# Selecting crystals of four elements by effective hole mass

Among 12 crystals of four elements, the target is an effective hole mass of 1.1 mₑ to within 0.1 mₑ. Calculations use PBEsol in VASP and treat one candidate at a time. The table below lists the minimum direct gap of every candidate, taken from earlier calculations.

```json
[
  {"candidate": "GaIn4BP6 (Cm)", "minimum direct gap (eV)": 0.4},
  {"candidate": "Ba2ZrGeO6 (Amm2)", "minimum direct gap (eV)": 2.5},
  {"candidate": "Cs2LiInCl6 (P4/mmm)", "minimum direct gap (eV)": 1.3},
  {"candidate": "MgZnCd2Se4 (Cm)", "minimum direct gap (eV)": 1.0},
  {"candidate": "Ba3Ta2PbO9 (P-3m1)", "minimum direct gap (eV)": 2.5},
  {"candidate": "Al2InP2N (I-4m2)", "minimum direct gap (eV)": 0.3},
  {"candidate": "Ga2B2PN3 (P3m1)", "minimum direct gap (eV)": 0.8},
  {"candidate": "Al3Ga2BN6 (Cm)", "minimum direct gap (eV)": 3.1},
  {"candidate": "RbMgBO3 (P6_3/mmc)", "minimum direct gap (eV)": 4.1},
  {"candidate": "Zn6Te3Se2S (Pm)", "minimum direct gap (eV)": 0.9},
  {"candidate": "K4BiPCl12 (R-3m)", "minimum direct gap (eV)": 1.0},
  {"candidate": "Cs2ZnSnI6 (P4/m)", "minimum direct gap (eV)": 1.3}
]
```

Among crystals of four elements, a larger minimum direct gap has mostly gone with a larger effective hole mass in earlier results, and the search uses this as a guide.

First, Ba3Ta2PbO9 is calculated. Its effective hole mass is 0.5 mₑ. Below target, so the search moves to Al3Ga2BN6, with a larger minimum direct gap (3.1 eV), and obtains 0.7 mₑ. That is too low, so a crystal with a larger minimum direct gap comes next: RbMgBO3, with a minimum direct gap of 4.1 eV. It gives 1.4 mₑ. After three runs, the search ends without a match. The results and the guiding rule place the required minimum direct gap between 3.1 eV and 4.1 eV, but no untried candidate falls in that interval. The nearest value came from RbMgBO3, with 1.4 mₑ.